We searched 12 crystals that contain titanium for a maximum zone-centre phonon frequency without LO shift of 595.6 cm⁻¹ (within 20.0 cm⁻¹). The maximum zone-centre phonon frequency without LO shift of each candidate was computed in turn with PET-MAD-S 1.6 in UPET. Each candidate's bulk modulus is already available from earlier calculations, and we list these values here.

```
candidate   structure  bulk modulus (GPa)
TiWSi4           F222               172.3
Ti2AlCu          Pmmm               115.8
TiPt3Si3Ge         Pm               145.9
MgTi11Si8        P4/m               124.6
TiPtMo2      P4_2/mmc               205.8
Ti2Nb3N5         C2/m               273.4
TiSiO4           Cmmm               255.3
HfTi4CN4         Imm2               246.5
TiWGe2           Pmm2               149.0
TiTaW6           Pmmm               206.5
Ti2MoSi2C5        R3m               190.8
MgZr2Ti        P4/mmm                67.7
```

Earlier results for crystals that contain titanium show that those with a higher bulk modulus mostly have a higher maximum zone-centre phonon frequency without LO shift, and we use this to guide the choice among them.

For TiPt3Si3Ge, the first candidate, we obtain 379.9 cm⁻¹. This is too low, so we turn to a crystal with a higher bulk modulus: TiPtMo2, whose bulk modulus is 205.8 GPa. It gives 370.7 cm⁻¹. TiPtMo2 does not follow the rule of thumb: its result lies further from the target, so the bulk modulus is not the whole story. The search continues. Since the value is too low, the next candidate should have a higher bulk modulus. We chose Ti2Nb3N5, with 273.4 GPa, and found 588.2 cm⁻¹. This is within the tolerance of the target value, so this crystal is the one we were looking for, found after three runs.